The aim is to find the strain along [1-100] under uniaxial stress that brings the transverse strain of InAgO2 (R-3m) to −0.58 %, within a tolerance of 0.06 %. The calculations are carried out with PET-OMat-S in UPET. It should be recorded that runs were possible at -2.4, -1.2, +1.2 and +2.4 % and at no other settings.

The initial run at −1.2 % returned 0.31 %. The present result is too high, and because a crystal that is stretched in one direction usually shrinks across it, the appropriate side of the range is clear. The next run, at +2.4 %, returned −0.57 %. The target is thus met within the tolerance, and the search concludes.